The task is to find the share of Si replaced by Sn at which the volume per atom of MgSiN2 (P3m1) reaches 13.97 Å³, within 0.20 Å³. We answer this with PBEsol calculations in the unnamed plane-wave code. Calculations are limited to this set: 0, 25, 50, 75 and 100 %.

Our starting point is 0 %, with a result of 10.86 Å³. The first run, at the outermost setting, gave a value that is too low. With that, the search can only move in one direction. Next comes 25 %, with a result of 11.56 Å³. The direction was right but the step was too small. Going on to 75 %, we get 13.14 Å³. The last step went the right way but not far enough, so we go further, to 100 %. That gives 14.04 Å³. This value is close enough to the target, and we stop after four runs.